This search looks for the biaxial strain in the (001) plane that brings the mean nearest-neighbour distance of AlGa5P2N4 (Cm) to 2.0239 Å, to within 0.0010 Å, using MACE-MPA-0 in MACE 0.3.16. Because runs can only be performed at -2, -1, 0, +1 and +2 %, the question comes down to choosing among these settings.

Starting at 0 %, the calculation returns 2.0306 Å.

It is known that stretching a crystal usually moves its atoms apart. Since the value found so far is too high, the search shifts accordingly to -1 %, where the result is 2.0241 Å.

This result is close enough to the target of 2.0239 Å, and the search stops.